To find which of 17 crystals of space group Pmm2 has a density of 9.35 g/cm³ within 0.30 g/cm³, calculations with PBE in CP2K were carried out candidate by candidate. The candidates are listed below together with their known mean atomic mass.

| candidate | mean atomic mass (u) |
|---|---|
| Zr4Hf3Sn | 127.4 |
| Si2SnC | 46.7 |
| NbWC2 | 75.2 |
| TaNb3As2N2 | 79.7 |
| TaVO5 | 44.6 |
| Ta3NbC4 | 85.5 |
| BaSrZr2O6 | 50.3 |
| Al4SbAs3 | 56.8 |
| ZrHf3CN3 | 85.1 |
| Hf2Ti3Nb3Si8 | 62.7 |
| TaVN2 | 65.0 |
| MgCd2SnS4 | 62.0 |
| ZrWS2 | 84.8 |
| Ni3Cu3Sn2 | 75.5 |
| PtIr5W6 | 188.3 |
| ScTaPb2O6 | 73.6 |
| CsAlTeS | 79.9 |

The selection was guided by earlier results for crystals of space group Pmm2, in which a higher mean atomic mass is mostly accompanied by a higher density.

A value of 12.34 g/cm³ was obtained for the first candidate, Ta3NbC4. The target having been exceeded, Hf2Ti3Nb3Si8 was chosen for its lower mean atomic mass of 62.7 u. Its calculation gave 6.53 g/cm³. By a linear estimate from the two latest results, the target corresponds to a mean atomic mass of about 73.8 u. The closest remaining candidate, ScTaPb2O6 at 73.6 u, yielded 8.68 g/cm³. Drawing a straight line through the last two results gives a mean atomic mass of about 77.0 u. Calculation of Ni3Cu3Sn2, the nearest remaining candidate at 75.5 u, yielded 8.92 g/cm³. A crystal with a higher mean atomic mass was needed after this low value, and TaNb3As2N2, at 79.7 u, was calculated, giving 9.19 g/cm³. This crystal was therefore identified as the one sought, after five runs.